ScAlGa2O6 (R3): solving for the biaxial strain in the (0001) plane at a wanted band gap

Target: band gap of ScAlGa2O6 (R3) equal to 3.85 eV within 0.04 eV, varying biaxial strain in the (0001) plane. Method PBE, code CP2K 2026.2. Only -3, -1.5, 0, +1.5 and +3 % can be run, and nothing in between.

The initial calculation at 0 % gives 3.62 eV.

Too low. With a single point the direction is unknown, so a second run at +1.5 %: 3.38 eV.

A straight line through the last two runs hits the target at about -1.4 %. The nearest available setting is -1.5 %, which gives 3.83 eV.

The target was 3.85 eV, and this result is within the tolerance, which ends the search.

For reference, here are the runs in the sequence they were done.

```
strain (%),band gap (eV)
0,3.62
1.5,3.38
-1.5,3.83
```